For NbCoO4 (Cmmm), I searched for the pressure that gives a volume per atom of 9.673 Å³, within 0.030 Å³. The runs used PBEsol in VASP 6.6.1. The runs are limited to 0, 5, 10 and 15 GPa.

Starting at 0 GPa, I got 10.037 Å³. The current value is too high. The relevant fact here is that pressure lowers the volume per atom. Following it, the next setting is 5 GPa. That run gives 9.846 Å³. From the last two runs, a linear estimate gives about 9.5 GPa. The closest available choice is 10 GPa. The result there is 9.674 Å³. This one is within the tolerance. The search is finished.